## A screen of crystals of space group P-3m1 for a chosen effective electron mass

Goal: an effective electron mass of 0.7 mₑ, within 0.1 mₑ. Candidates: 9 crystals of space group P-3m1. Method: r2SCAN+rVV10 in VASP 6.6.1, one candidate per run.

Earlier calculations give the minimum direct gap of each candidate:

```
candidate,minimum direct gap (eV)
Cs2PtC2,1.4
GeSnS4,1.4
CaH2O2,4.9
Rb2PtC2,1.2
Ge2Sb2S5,0.5
Cs2Al2Sb2O7,4.0
GeH,1.3
GaInS2,1.5
LaAl2BiO6,2.9
```

Among crystals of space group P-3m1, earlier results link minimum direct gap and effective electron mass: those with a larger minimum direct gap mostly have a larger effective electron mass. This helps us pick.

For Ge2Sb2S5, the first candidate, the effective electron mass is 0.2 mₑ. The result is below the target. Next: a crystal with a larger minimum direct gap, namely Cs2Al2Sb2O7 (4.0 eV). Result: 0.7 mₑ. So the search ends with this crystal, close enough to 0.7 mₑ.